Which of the 9 crystals of space group I-4 has a band gap of 2.73 eV? A result within 0.10 eV is accepted, and the band gap is obtained for each candidate separately from PBEsol calculations in SIESTA. The crystal structures had been relaxed with LDA before these calculations were made.

Below, each candidate is listed together with its known mean atomic mass.

| candidate | mean atomic mass (u) |
|---|---|
| SrCaZrTiO6 | 36.28 |
| Pd3As | 98.55 |
| Al2GaInN4 | 36.82 |
| Pd3P | 87.56 |
| SrTiNbPbO6 | 53.16 |
| Pd3Sb | 110.25 |
| Hf2SiGeO8 | 48.81 |
| SrZrTiPbO6 | 52.99 |
| SrTiSnPbO6 | 55.74 |

For crystals of space group I-4, earlier results indicate that the band gap is mostly smaller where the mean atomic mass is higher. This trend is used in choosing the next candidate.

The first candidate is Pd3Sb, and its band gap is found to be 0.00 eV. The value lies below the target. A candidate with a lower mean atomic mass is therefore needed, and SrTiSnPbO6, with 55.74 u, is calculated, giving 2.73 eV. This meets the target: SrTiSnPbO6 gives 2.73 eV.